# Data on HfRhGe (P-62m): formation energy versus share of Ge replaced by Si

This section follows a search for the share of Ge replaced by Si that brings the formation energy of HfRhGe (P-62m) to −0.9746 eV/atom, with a tolerance of 0.0080 eV/atom, based on PBEsol runs in GPAW. Runs are available at 0, 33.3, 66.7 and 100 % and at no other settings, which means the setting in question can only be one of these.

Starting at 66.7 %, the calculation gives −1.0349 eV/atom. Since the value is too low and one run cannot indicate the direction, a second calculation is carried out at 33.3 %, with a result of −0.9729 eV/atom. That is close enough to −0.9746 eV/atom to fall within the tolerance, and no further runs were needed. Between the runs, a value of exactly −0.9746 eV/atom would correspond to about 34.2 %.